We run SIESTA 5.4.2 with PBEsol at several values of the pressure until the mean nearest-neighbour distance of Ru2W3Mo (Amm2) lies within 0.004 Å of 2.668 Å. We restrict the calculations to the settings 0, 4, 8 and 16 GPa, since the setup admits no others.

We start at 0 GPa and obtain 2.695 Å. So far the value is too high. We know that pressure usually brings the atoms closer together. The next run therefore uses 8 GPa and returns 2.676 Å.

Not far enough yet. The next run goes on to 16 GPa and returns 2.658 Å. Neither 8 GPa nor 16 GPa gives a result within the tolerance, although the target of 2.668 Å lies between them and no setting exists in between. The closer of the two is 8 GPa with 2.676 Å. Drawing a straight line between both results, we estimate 11.6 GPa.